An effective hole mass of 0.789 mₑ, within 0.050 mₑ, is sought among 13 crystals of four elements. Candidates are calculated one after another with r2SCAN in VASP 6.6.1. The geometries come from an earlier relaxation with rev-vdW-DF2. For each candidate, the minimum direct gap was calculated earlier. These values appear below.

| candidate | minimum direct gap (eV) |
|---|---|
| GeSnBi2Te5 (R3m) | 0.397 |
| MgPbSeS (P6_3mc) | 2.394 |
| GeSb2Te3S (R3m) | 0.408 |
| HgSbI2N (Amm2) | 1.734 |
| Ge2SnTeSe2 (P3m1) | 0.451 |
| GeBi3SbTe7 (P3m1) | 0.508 |
| WMoTe3S (P3m1) | 0.445 |
| Mo4Te6SeS (Pm) | 0.927 |
| HgPbSeS (P6_3mc) | 1.073 |
| ScGeSb3Te7 (P3m1) | 0.397 |
| VReW2S8 (Imm2) | 1.187 |
| Sn2Pb2Te3Se (Pm) | 0.685 |
| ScGe2SbSe5 (P3m1) | 0.759 |

In crystals of four elements, the minimum direct gap and the effective hole mass mostly rise together, as earlier results show. Those with a larger minimum direct gap thus tend to have a larger effective hole mass. This guided the search.

The search starts with Sn2Pb2Te3Se. The result is 0.223 mₑ. This falls short of the target. VReW2S8 is chosen next, since its minimum direct gap of 1.187 eV is larger. The result is 0.794 mₑ. This crystal is the one sought. The search needed two runs in total.